The search here runs through 10 crystals of space group P31m, looking for a density of 4.7 g/cm³ within 0.3 g/cm³. Each candidate is calculated in turn with rev-vdW-DF2, using CP2K.

The mean atomic mass of every candidate is already known and is listed below.

| candidate | mean atomic mass (u) |
|---|---|
| B6AsP2N3 | 20 |
| CdHg5S6 | 109 |
| ZrHfBr3Cl3 | 77 |
| Ta2Nb3WC3N3 | 75 |
| Y3Al2InN6 | 43 |
| Ta2WMo3C3N3 | 76 |
| Al2Ga3InN6 | 38 |
| Sc3Al2InN6 | 32 |
| Hf3SeS5 | 86 |
| Hf3Se5S | 107 |

Previous results offer a hint for crystals of space group P31m: where the mean atomic mass is higher, the density is mostly higher too.

1. The first candidate is B6AsP2N3, and its density comes out as 3.7 g/cm³.
2. Since the value is below the target, Sc3Al2InN6 follows, its mean atomic mass of 32 u being higher. It returns 4.1 g/cm³.
3. Going by a straight line through the last two results, the target should sit at a mean atomic mass of about 50 u. Next comes Y3Al2InN6 (43 u), giving 4.7 g/cm³.

That matches the target of 4.7 g/cm³, so this crystal is the one sought.